### Crystals that contain tin screened for Fermi velocity

The task is to find, among 9 crystals that contain tin, one with a Fermi velocity of 9.991 ×10⁵ m/s, within 0.200 ×10⁵ m/s. Candidates are calculated one by one with TM in VASP 6.6.1.

The table lists the mean atomic mass of each candidate, which is already known:

```
candidate              mean atomic mass (u)
CuPd2Sn (P4/mmm)                       98.8
AuSn (NiAs type)                      157.8
InNiSn (half-Heusler)                  97.4
AgPd2Sn (P4/mmm)                      109.9
Fe2CoSn (F-43m)                        72.3
PtSn (NiAs type)                      156.9
Fe2PtSn (F-43m)                       106.4
Fe2IrSn (F-43m)                       105.7
Fe2NiSn (F-43m)                        72.3
```

We rely on a trend seen in crystals that contain tin. There, the Fermi velocity is mostly higher when the mean atomic mass is higher. The trend applies only to crystals that contain tin.

For the first candidate, AgPd2Sn, the Fermi velocity is 5.139 ×10⁵ m/s.

Since the result is too low, the next choice is AuSn, with a higher mean atomic mass of 157.8 u. The calculation gives 11.464 ×10⁵ m/s.

Above target. We move to a lower mean atomic mass and calculate PtSn, at 156.9 u. This gives 10.026 ×10⁵ m/s.

This is within the tolerance. The search is complete.